Among 8 crystals of space group C2/m that contain oxygen, we look for a band gap of 4.6 eV, give or take 0.2 eV. The candidates are calculated one after another using G0W0@r2SCAN in VASP. The geometries used here come from an earlier relaxation with r2SCAN. Here are the candidates together with their known mean atomic mass.

```
candidate   mean atomic mass (u)
Ga2O3                         37
Ca3V2O8                       27
Al2O3                         20
Sr2Sb2S3O2                    61
GaSbO4                        43
In2O3                         56
MgV2O6                        25
MgTa2O6                       54
```

In earlier results for crystals of space group C2/m that contain oxygen, mean atomic mass and band gap mostly move in opposite directions: a higher mean atomic mass tends to mean a smaller band gap.

1. The first candidate is Sr2Sb2S3O2, with a band gap of 1.9 eV.
2. Too low. We move to GaSbO4, whose mean atomic mass is lower at 43 u, and get 3.7 eV.
3. The last two results, joined by a straight line, call for a mean atomic mass of about 34 u. We take Ga2O3, the nearest remaining match at 37 u, and get 4.6 eV.

That lies close enough to 4.6 eV, so this is the crystal the search was meant to find.